Using MACE-MPA-0 in MACE, I searched for the thickness of a film with (001) faces that brings the mean nearest-neighbour distance of Tc (fcc) to 2.6146 Å, within 0.0070 Å. Runs can be done at 3.9, 7.7, 11.6 and 15.5 Å and at no other setting.

The search began at 11.6 Å, with a result of 2.6520 Å.

The value is too high, and one run alone does not show the direction. A second run at 7.7 Å gave 2.6130 Å. Since this lies within the tolerance, no further runs were needed. The search took two runs in total.